# Finding the strain along a shortest lattice vector under uniaxial stress that gives GeBi2Te4 (single layer) the wanted electron affinity

The task is to determine the strain along a shortest lattice vector under uniaxial stress that brings the electron affinity of GeBi2Te4 (single layer) to 4.010 eV ± 0.010 eV, by calculations with HSE06 in VASP 6.6.1. The crystal structures were relaxed beforehand with PBEsol. No setting other than -1, 0, +1 and +2 % is available for a run.

The first run, at 0 %, gives 4.060 eV.

This is too high, and one run does not show which direction to take. A second run at -1 % gives 4.013 eV. The search ends here, after two runs. The result is within the tolerance.